The search covers 9 films that contain bismuth. The goal is an electron affinity within 0.090 eV of 3.599 eV, computed with r2SCAN in VASP 6.6.1 for one candidate after another. The calculations start from structures that had already been relaxed with PBEsol. Known band gaps from earlier calculations, one per candidate:

```
candidate           crystal structure                     film  band gap (eV)
Bi2Sb2Te3S3(010)                   Cm                    4.1 Å          1.698
GaInBiAs(11-20)                   R3m                    4.4 Å          1.280
KBiS2(11-20)                        –   10 Å, K at the surface          1.468
AlBiO3(11-20)                     R3c                    5.4 Å          2.802
In3BiSb2(10-10)                     –  12 Å, Bi at the surface          0.631
AlGaInBiSb4(100)                  I-4                    6.4 Å          0.830
NaBiTe2(11-20)                    R3m                   10.5 Å          1.195
Y2ScBiN4(11-20)                     –   8 Å, Bi at the surface          1.609
K3Ag2Bi5S10(11-20)                  –  10 Å, Ag at the surface          1.026
```

Among films that contain bismuth, a larger band gap has mostly gone with a smaller electron affinity in earlier results, and the search uses this.

The search starts with Y2ScBiN4(11-20), which yields 1.537 eV. The result lies below the target. A crystal with a smaller band gap comes next, In3BiSb2(10-10) (0.631 eV), and gives 3.637 eV. The result meets the target, so this crystal ends the search.